**Finding a crystal with a chosen maximum zone-centre phonon frequency without LO shift among crystals of space group P3m1**

This section records a search among 12 crystals of space group P3m1 for one with a maximum zone-centre phonon frequency without LO shift of 319 cm⁻¹, with a tolerance of 10 cm⁻¹. Candidates are calculated one after another with PET-MAD-S 1.6 using UPET 0.3.1.

The table below gives the bulk modulus of each candidate, taken from earlier calculations.

| candidate | bulk modulus (GPa) |
|---|---|
| Zr3Mo3C2N4 | 260 |
| WMoC | 289 |
| Al2InBAs4 | 73 |
| Cu6TeSeS4 | 84 |
| SiGe3Pb2 | 51 |
| MgHgTeSe | 40 |
| AlGa2As3 | 65 |
| AlGa2Sb2P | 56 |
| Zn2Hg4Te3S3 | 48 |
| Al4Sb3As | 55 |
| NbVCN | 267 |
| AlGaIn2Sb4 | 46 |

In earlier results for crystals of space group P3m1, a higher maximum zone-centre phonon frequency without LO shift was mostly found where the bulk modulus was higher. This relation, limited to crystals of space group P3m1, is used to select candidates. For NbVCN, the first candidate, the maximum zone-centre phonon frequency without LO shift comes out at 711 cm⁻¹. Since the result exceeds the target, MgHgTeSe is chosen next for its lower bulk modulus of 40 GPa. Its value is 283 cm⁻¹. A straight line through the last two results puts the target at a bulk modulus of about 59 GPa. Of the candidates left, AlGa2Sb2P comes closest (56 GPa), and it gives 349 cm⁻¹. On a straight line through the two latest results, the target corresponds to a bulk modulus of about 49 GPa. Among the remaining candidates Zn2Hg4Te3S3 is nearest, with 48 GPa. Its value is 303 cm⁻¹. The result is below the target, which points to a crystal with a higher bulk modulus. Al4Sb3As, whose bulk modulus is 55 GPa, gives 352 cm⁻¹. Too high, so the search moves to a lower bulk modulus. SiGe3Pb2, at 51 GPa, yields 313 cm⁻¹. The crystal sought has therefore been found, after six runs.